Screening films that contain indium for a crystal with a given electron affinity

We screen 14 films that contain indium for an electron affinity of 3.74 eV, allowing 0.04 eV, with sequential HSE06 calculations in VASP. All calculations use structures that we first relax with r2SCAN.

For each candidate, the band gap is known from earlier calculations, as the following table shows.

```
candidate	crystal structure	film	band gap (eV)
InAgSe2(110)	I-42d	10.7 Å	1.877
Al2InSb3(100)	I-4m2	4.4 Å	1.876
Al2GaInSb4(010)	Cm	4.4 Å	1.834
InAs(110)	zinc blende	17.2 Å	1.031
Al2In2P3N(11-20)	P3m1	3.8 Å	3.010
Al3GaIn2As3P3(010)	Cm	6.1 Å	1.191
InCd2CuS4(100)	I-42m	8.5 Å	1.961
GaInAs2(11-20)	P3m1	8.3 Å	1.887
AlIn2P2N(11-20)	P3m1	3.8 Å	2.769
In2SbAs(11-20)	P3m1	8.9 Å	1.518
Hf2InPt2Sb(110)	I-42d	4.5 Å	0.303
In3SbAs2(100)	I-4m2	4.4 Å	1.762
Ga3In2Sb5(100)	Imm2	4.4 Å	1.602
AlIn2Sb3(100)	I-4m2	9.1 Å	1.356
```

The choice of candidates follows a trend seen in earlier results for films that contain indium. In these, a larger band gap usually comes with a smaller electron affinity.

The search begins with Al2InSb3(100), which yields 3.51 eV. A smaller band gap should raise the result, so we calculate In2SbAs(11-20), with 1.518 eV, and find 3.75 eV. The value matches the target of 3.74 eV within the tolerance, so this crystal ends the search after two runs.